The question here is which biaxial strain in the (001) plane sets the in-plane stress of BeSO4 (I-4) to -0.568 GPa, within 0.100 GPa, and we answer it with PET-MAD-S 1.6 calculations in UPET 0.3.1. Calculations are possible at -2.4, -1.2, +1.2 and +2.4 % and at no intermediate or further settings.

The search begins at +2.4 %, where the result is 1.141 GPa. So far the result is too high, and more stretching needs more tensile stress. The search therefore continues with +1.2 % and obtains 0.578 GPa. A linear estimate from the last two runs places the target near -1.2 %. We run at -1.2 %, the closest setting available, and obtain -0.599 GPa. The result meets the target within the tolerance, and the search stops after three runs.